The density of Ni2SiGe (Pmm2) was to be brought to 10.730 g/cm³, within 0.200 g/cm³, by choice of the share of Ni replaced by Ir. The runs used SevenNet-0 in SevenNet. Runs were possible only at the following settings: 25, 50, 75 and 100 %.

The first run, at 25 %, gave 9.020 g/cm³.

After the first run at an extreme setting gave a value that was too low, the search was limited to settings on one side. The result for 50 % was 10.616 g/cm³. This was close enough to 10.730 g/cm³, and the search was closed after two runs.